## Exercise: choosing among point defects in crystals that contain carbon by defect formation energy

Exercise: which of 12 point defects in crystals that contain carbon has a defect formation energy of 4.983 eV, within 0.200 eV? The defect formation energy is calculated with PBEsol in GPAW, one candidate at a time.

Below, outward shift of the neighbours for each candidate, taken from earlier calculations.

| candidate | crystal structure | defect | mean outward shift of neighbours (Å) |
|---|---|---|---|
| Si2Ge3C | P3m1 | C vacancy, cell of 23 atoms | -0.23 |
| Ge2PbC3 | P3m1 | Ge vacancy (site 2 of 2), cell of 23 atoms | 0.09 |
| BeGeTeC | I2_12_12_1 | Be vacancy, +3% biaxial strain in the (010) plane, cell of 31 atoms | 0.23 |
| Si2Ge2SnC | P3m1 | Si-on-Ge antisite (next to 4 Si), cell of 24 atoms | -0.03 |
| SrHfB2C2 | P-3m1 | Sr vacancy, cell of 23 atoms | 0.00 |
| SiSnC2 | P3m1 | C vacancy (site 4 of 6), cell of 35 atoms | -0.11 |
| MoSiC2 | P6_3mc | C vacancy (next to 1 Mo and 3 Si), cell of 31 atoms | -0.17 |
| TiTaNbC3 | I4mm | Ti-on-Ta antisite, cell of 30 atoms | -0.01 |
| SiC | R3m | Si-on-C antisite (site 2 of 5), cell of 40 atoms | 0.23 |
| TaNbC2 | P-6m2 | Ta vacancy, cell of 35 atoms | 0.18 |
| ZrSiC2 | R3m | Si vacancy, cell of 27 atoms | 0.47 |
| Si4GeSnC4 | P3m1 | C vacancy (site 3 of 4), cell of 29 atoms | -0.17 |

Earlier results for point defects in crystals that contain carbon show that a larger outward shift of the neighbours mostly goes with a higher defect formation energy. This guides the choice.

We start with the C vacancy in Si2Ge3C: -2.294 eV.

Too low, so the next pick has a larger outward shift of the neighbours: the Si-on-C antisite in SiC, 0.23 Å, giving 5.062 eV.

This crystal meets the tolerance and ends the search.